Among 12 crystals that contain nitrogen, we look for one with a volume per atom of 22.9 Å³, within 1.0 Å³. Each candidate is calculated in turn with PBE in VASP.

The table below gives the known mean atomic mass of every candidate.

```
candidate  structure  mean atomic mass (u)
ZrAl3B3N       P-62m                  27.3
Ca3Sn3N2       P-3m1                  63.0
MgZr2N         P-3m1                  55.2
YNb4N         P4/mmm                  79.1
CsSn2N3       P6/mmm                  68.7
V2SiN2         P-6m2                  31.6
GaN             Pmmm                  41.9
GaN            Pm-3n                  41.9
GaAl3N4         Cmmm                  25.8
Ca3Si2N        P-4m2                  31.7
Ba4N           Pm-3m                 112.7
Rb3N       ReO3 type                  67.6
```

Earlier results for crystals that contain nitrogen show that those with a higher mean atomic mass mostly have a larger volume per atom. This guides the choice among the candidates. Starting with ZrAl3B3N, we obtain a volume per atom of 12.3 Å³. Since the value falls short of the target, GaN (Pmmm) follows, with a higher mean atomic mass of 41.9 u. It yields 12.2 Å³. The calculation for GaN (Pmmm) moved away from the target. The mean atomic mass is therefore not the only guide, but the search goes on. Since the value falls short of the target, Ca3Sn3N2 follows, with a higher mean atomic mass of 63.0 u. It yields 22.5 Å³. Ca3Sn3N2 meets the target with 22.5 Å³, after three runs.